### Searching films that contain palladium for a wanted maximum atomic spin moment

Among 11 films that contain palladium, we want one whose maximum atomic spin moment is 1.99 μB, within 0.09 μB. The maximum atomic spin moment comes from PBE calculations in Quantum ESPRESSO 7.5, one crystal at a time. Here is the density of states near the Fermi level for each candidate, taken from earlier calculations.

| candidate | crystal structure | film | DOS within 0.2 eV of the Fermi level (states/eV per atom) |
|---|---|---|---|
| Fe2CoPd(110) | P4/mmm | 5.8 Å | 0.7 |
| FePd3(111) | Cu3Au type | 6.7 Å | 0.9 |
| Co4Pd(010) | Immm | 5.3 Å | 1.4 |
| Co2Pd7(110) | – | 12 Å, Co at the surface | 1.6 |
| Ni5Pd2(110) | – | 9 Å, Pd at the surface | 1.6 |
| NiPdPt2(110) | Pmmm | 4.5 Å | 1.8 |
| Co3Ni3Pd2(111) | – | 8 Å, Co at the surface | 1.3 |
| NiPd(100) | C2/m | 17.4 Å | 1.6 |
| CoNi3Pd2(010) | Amm2 | 5.6 Å | 1.5 |
| Ni3Pd2(001) | Immm | 6.8 Å | 1.7 |
| FeCo2Pd(110) | P4mm | 7.5 Å | 1.0 |

Earlier results for films that contain palladium show a pattern. Those with a higher density of states near the Fermi level mostly have a smaller maximum atomic spin moment. This guides our choice.

For Fe2CoPd(110), the first candidate, the maximum atomic spin moment is 3.00 μB. The value is above the target. So the next crystal should have a higher density of states near the Fermi level. FeCo2Pd(110) has 1.0 states/eV per atom, and it gives 2.99 μB. The result is too high. Next comes a crystal with a higher density of states near the Fermi level. We take Co3Ni3Pd2(111) (1.3 states/eV per atom) and get 1.99 μB. This is the crystal we were looking for.